This section describes a search for the thickness of a film with (11-20) faces that brings the density of states near the Fermi level of HfWN2 (P-6m2) to 0.464 states/eV per atom, with a tolerance of 0.020 states/eV per atom. All runs use revPBE in SIESTA. The geometries are those obtained from an earlier relaxation with PBEsol. No setting other than 4.4, 5.8, 7.3 and 8.8 Å can be used in a run.

At 7.3 Å, a value of 0.554 states/eV per atom is obtained in the first run.
Because a single run gives no indication of how the setting should be changed to lower the value, a second run is performed at 4.4 Å. The result is 0.785 states/eV per atom.
The direction of the last step was incorrect. A run in the opposite direction, at 8.8 Å, gives 0.467 states/eV per atom.
The target is thereby met within the tolerance, so no further runs are made.